Finding the share of Se replaced by Te at which LiGaSe2 (P-4m2) reaches a target volume per atom

We sought the share of Se replaced by Te at which the volume per atom of LiGaSe2 (P-4m2) reaches 29.68 Å³, within 0.30 Å³, using PBEsol calculations in SIESTA 5.4.2. Within this study, runs can be made at 0, 25, 75 and 100 % and at no other setting.

We started at 25 %, which gives 24.56 Å³.

To establish a direction after this too-low value, we calculated at 100 %, obtaining 29.49 Å³. Since this result is within the tolerance, no further runs were needed. In total, the search took two runs.